Tuning the band gap of TaNbO5 (Pm) by changing the biaxial strain in the (001) plane

In this example we wanted to know at which biaxial strain in the (001) plane the band gap of TaNbO5 (Pm) reached 1.40 eV, within 0.02 eV. We answered this with PBEsol calculations in VASP. We restricted ourselves to 0, +1, +2 and +3 %, because no calculations could be carried out at any other setting.

Our first run was at 0 %. It gave 1.73 eV.

We had started at one end of the range, and the result there was already too high. Because no setting lay further out on that side, the search could only continue in the other direction. The next run used +2 % and returned 1.47 eV.

A straight line through the last two runs reached the target at about +2.5 %. The nearest setting available was +3 %, which gave 1.40 eV.

The run at +3 % gave 1.40 eV, which met the target. In total we made three runs.